**Adjusting the biaxial strain in the (001) plane to reach a required density of Zr7HfN8 (C2/m)**

At which biaxial strain in the (001) plane does the density of Zr7HfN8 (C2/m) come to 8.114 g/cm³, within 0.010 g/cm³? This was determined from MACE-MPA-0 calculations in MACE 0.3.16. Calculations can be carried out at -2.25, -1.5, -0.75 and 0 % only.

The first run, at 0 %, gives 7.924 g/cm³.

The value so far is too low. Since stretching a crystal usually lowers its density, the next run uses -1.5 %, which gives 8.050 g/cm³.

From a straight line through the two most recent results, the target should be met near -2.26 %. The run was made at -2.25 %, the nearest possible setting, giving 8.115 g/cm³.

The target of 8.114 g/cm³ is thus met within tolerance, and the search stops here.